Adjustment of the uniaxial stress of Hf2TiNbO8 (Cm) through the strain along [001] under uniaxial stress

The aim is to identify the strain along [001] under uniaxial stress for which the uniaxial stress of Hf2TiNbO8 (Cm) equals 2.91 GPa to within 0.50 GPa. This is addressed by calculations with VASP 6.6.1 at the PBEsol level. Only the settings -2.4, -1.2, +1.2 and +2.4 % could be sampled in the runs.

At -2.4 %, a value of -5.44 GPa is obtained.

The last value was found to be too low. This points to the side of +1.2 %, because more stretching needs more tensile stress, and a value of 2.73 GPa was obtained with that setting.

The target value, 2.91 GPa, is thus reached within the tolerance, and the search was stopped.